Which of 10 crystals that contain aluminium has a band gap of 2.03 eV, within 0.10 eV? We calculate the band gap one candidate at a time with PBE in CP2K. The crystal structures had been relaxed with PBEsol before these calculations. The table below gives the known mean atomic mass of every candidate.

| candidate | structure | mean atomic mass (u) |
|---|---|---|
| YAlGa2N4 | P3m1 | 38.9 |
| AlW3 | Pm-3n | 144.6 |
| Sc2Al4GaInO12 | P1 | 28.7 |
| NbAlO4 | C2/c | 30.6 |
| Nb3AlPtMo3 | Pmm2 | 98.6 |
| SrZrAl2O6 | R32 | 32.9 |
| Mn3AlPt4 | Im-3m | 121.5 |
| MgAl2Cu | Cmcm | 35.5 |
| YAl2InN4 | I-4 | 39.2 |
| Ti3Ta2Al11 | P4mm | 50.1 |

Among crystals that contain aluminium, a higher mean atomic mass has mostly gone with a smaller band gap in earlier results, and this guides which candidate we try. The calculation for AlW3, our first candidate, gives a band gap of 0.00 eV. That's too low, so next is a crystal with a lower mean atomic mass: Nb3AlPtMo3, at 98.6 u. It gives 0.00 eV. Because the result is too low, YAl2InN4 is calculated next. Its mean atomic mass of 39.2 u is lower, and it yields 1.87 eV. The linear estimate from the last two results points to a mean atomic mass near 34.1 u. The nearest remaining crystal is SrZrAl2O6 (32.9 u), which gives 3.67 eV. The last value is too high. A higher mean atomic mass points to YAlGa2N4, at 38.9 u, which gives 1.97 eV. This is the crystal we were looking for, so the search ends here.